Calculations with PBEsol in VASP are used to find out at which biaxial strain in the (001) plane the band gap of AlIn2BN4 (I-4) equals 1.425 eV, to within 0.010 eV. Only the settings -2, -1, 0, +1 and +2 % can be computed.

The starting point is +2 %, and the result there is 1.288 eV. Because the first run was made at an extreme setting and came out too low, every remaining choice lies on one side of it. The workflow therefore moves to 0 %, and this run returns 1.429 eV. That is close enough to the target of 1.425 eV, and the search stops after two runs. An interpolation between the runs puts the point of exactly 1.425 eV at about +0.06 %.